For SnTeO4 (Cmmm), I searched for the pressure that brings the lattice parameter c to 3.3363 Å ± 0.0040 Å. All runs used SevenNet-0 in SevenNet 0.13.0. Calculations can be carried out at 0, 5, 10 and 15 GPa and at no other setting.

Starting point: 0 GPa, result 3.3447 Å.

So far the result is too high. It is known that pressure usually shortens the lattice parameters. On that basis I continued with 5 GPa, which gave 3.3252 Å. I found no setting that gives 3.3363 Å within the tolerance. The settings 0 GPa and 5 GPa are adjacent, and their results lie on either side of the target without reaching it. Of the two, 0 GPa comes closest with 3.3447 Å. Interpolating linearly, the target would be reached at about 2.2 GPa.